How the share of O replaced by N is chosen to give SrCu2O3 (Cmmm) a wanted lattice parameter b

In this example, the share of O replaced by N is sought at which the lattice parameter b of SrCu2O3 (Cmmm) reaches 11.5782 Å, within 0.0030 Å. The question is answered by calculations with PET-OMat-S in UPET. For this question, the settings at which runs can be carried out are 0, 5.56, 8.33 and 16.67 %, and no others.

To begin with, a calculation is made at 16.67 %. It gives 11.6073 Å. The first run was made at an end of the range, and the value obtained was too high. Only the settings on one side therefore remain, so 5.56 % is tried next. It gives 11.5656 Å.

The next setting is found with a straight line through the last two runs, which meets the target at about 8.9 %. At 8.33 %, the nearest setting available, a value of 11.5771 Å is obtained. This is within the tolerance, so the search is complete.